Objective: find the biaxial strain in the (0001) plane at which the minimum direct gap of GaSe (P-6m2) reaches 0.9 eV within 0.1 eV. Each run is an r2SCAN+D3(BJ) calculation in GPAW. Runs are available only at the following settings: 0, +1.2, +2.4 and +3.6 %.

Run 1, at 0 %: 1.4 eV. Run 1 was made at an extreme setting, and its result was too high. The search therefore continues on one side only, with +2.4 %. Result: 0.9 eV. This is within the tolerance, and the search ends.